Search among crystals of space group P4mm that contain phosphorus for a specified value of the mean nearest-neighbour distance

Calculations with PBEsol in GPAW are used to find, among 13 crystals of space group P4mm that contain phosphorus, a crystal whose mean nearest-neighbour distance equals 2.377 Å to within 0.020 Å. Only one candidate is calculated at a time.

The mean atomic mass of each candidate is already known and is listed in the following table.

```
candidate  mean atomic mass (u)
Cs2Mg2SbP                 77.86
K2Mg2SbP                  46.59
Na2Mg2SbP                 41.22
KIn2PC                    62.34
Li2Fe2AsP                 38.58
BaSn2AsP                  96.13
KTi2PC                    35.56
Li2PbBiP                  92.21
Cr2Cu2AsP                 56.16
NaLiFe2P2                 33.93
NaAsPI                    63.95
In2BiP                   117.40
Li2PbAsP                  65.40
```

In earlier results for crystals of space group P4mm that contain phosphorus, the mean atomic mass and the mean nearest-neighbour distance mostly increase together. This relation, limited to crystals of space group P4mm that contain phosphorus, served as a guide in the search.

Starting with BaSn2AsP, a value of 2.779 Å is obtained.

As the value exceeds the target, a candidate with a lower mean atomic mass is chosen, namely Cr2Cu2AsP (56.16 u), which yields 2.379 Å.

As this value lies within the tolerance of the target, the search among the crystals was concluded with this candidate.